This entry searches for the share of As replaced by Sb at which the Young's modulus of InAs (zinc blende) is 57 GPa, allowing 1 GPa. PBEsol calculations in VASP supply the values. For reference, the settings that can be run are 0, 25, 50, 75 and 100 %. Values in between cannot be computed directly.

The first run, at 0 %, gives 67 GPa.

The starting point was the extreme setting, and the value it produced was too high. Because no setting lies further out, the remaining candidates are all on one side. Running 25 % gives 61 GPa.

A straight line through the last two runs reaches the target at about 42 %. The nearest available setting is 50 %, which gives 57 GPa.

The result is within the tolerance, so no further runs are needed. The search took three runs in total.